Using MACE-MPA-0 in MACE, we look for the strain along [0001] under uniaxial stress that gives Si7PbC8 (P3m1) a mean nearest-neighbour distance of 1.915 Å, within 0.002 Å. Only a discrete set of settings can be examined here, namely -3, -2, -1 and 0 %.

The first run, at −2 %, gives 1.905 Å.

The value so far is too low. Since stretching a crystal usually moves its atoms apart, the next setting lies on the side that corrects this, and it is −1 %. It gives 1.915 Å. This is close enough to the target, and no further run is needed.